**Locating a specified volume per atom among crystals of space group I-42d that contain nitrogen**

One candidate at a time, PET-MAD-S 1.6 calculations in UPET 0.3.1 give the volume per atom of 10 crystals of space group I-42d that contain nitrogen, until one reaches 11.09 Å³ within 0.20 Å³.

Each candidate's mean atomic mass is available in advance and appears in the table below.

```
candidate	mean atomic mass (u)
HfGe2N4	54.25
AgPN2	41.71
TiSn2N4	48.76
CuPN2	30.63
Ge2SiN4	32.77
CuAsN2	41.62
CuBiN2	75.13
Si2GeN4	26.40
CuSbN2	53.33
TiSi2N4	22.87
```

Earlier results for crystals of space group I-42d that contain nitrogen show that those with a higher mean atomic mass mostly have a larger volume per atom. The search uses this to choose the next candidate.

First calculated is TiSi2N4. Its volume per atom comes out as 10.51 Å³.

With the value too low, Si2GeN4 follows, with a higher mean atomic mass of 26.40 u. It yields 10.06 Å³.

Against expectation, Si2GeN4 moves the result away from the target. Since mean atomic mass does not account for everything, the search proceeds. To raise the result, the search moves to a higher mean atomic mass, choosing Ge2SiN4 (32.77 u). Its result is 10.62 Å³.

Drawing a straight line through the last two results places the target near a mean atomic mass of 38.12 u. Next is CuAsN2 (41.62 u), which gives 11.00 Å³.

This crystal is the one that was looked for, and the search ends after four runs.